For Fe2Ni (P-3m1), the biaxial strain in the (0001) plane is sought at which the maximum atomic spin moment comes to 2.441 μB, with a tolerance of 0.005 μB. Each run uses PBE as implemented in VASP 6.6.1. The available runs are restricted to the settings -3.6, -2.4, -1.2 and 0 %.

Starting at −2.4 %, the calculation returns 2.480 μB. As the value is too high and its dependence on the setting is not yet known, the next run is placed at −3.6 %. It gives 2.440 μB. The value is within the tolerance of the target, so the search stops here, after two runs in total.